We are looking for a crystal among 9 crystals of two elements with a maximum zone-centre phonon frequency without LO shift of 212.54 cm⁻¹, give or take 20.00 cm⁻¹. Each candidate is calculated in turn with PET-OMat-S in UPET.

Here is the mean nearest-neighbour distance of each candidate, taken from earlier calculations.

| candidate | structure | mean nearest-neighbour distance (Å) |
|---|---|---|
| Fe2Pd | P-3m1 | 2.60 |
| TiBe | CsCl type | 2.54 |
| Cu5Au2 | C2/m | 2.58 |
| Nb2Cu3 | I4/mmm | 2.65 |
| Ta2W | CdI2 type | 2.80 |
| NbCo2 | cubic Laves | 2.51 |
| NbO2 | rutile | 2.04 |
| Si11Sn | R3 | 2.38 |
| MgB2 | P6/mmm | 2.02 |

Earlier results for crystals of two elements show that those with a larger mean nearest-neighbour distance mostly have a lower maximum zone-centre phonon frequency without LO shift. We use that to pick the next candidate. We start with TiBe, which gives 474.10 cm⁻¹. That is too high. The next candidate, Ta2W, has a larger mean nearest-neighbour distance (2.80 Å) and gives 154.43 cm⁻¹. Too low, so the next candidate should have a smaller mean nearest-neighbour distance. We take Nb2Cu3 (2.65 Å) and get 214.69 cm⁻¹. So this crystal matches within the tolerance, and the search stops here.